### Finding the pressure at which Ga2PN (P-4m2) reaches a target lattice parameter c

At what pressure is the lattice parameter c of Ga2PN (P-4m2) 4.920 Å, to within 0.005 Å? We find out with r2SCAN+rVV10 calculations in the unnamed plane-wave code. Runs are possible only at 0, 2, 4 and 8 GPa.

Starting at 8 GPa, the calculation returns 4.846 Å.

The current result is too low. It is known that pressure usually shortens the lattice parameters. This points to 2 GPa, which gives 4.919 Å.

This meets the target of 4.920 Å within the tolerance, and the search stops.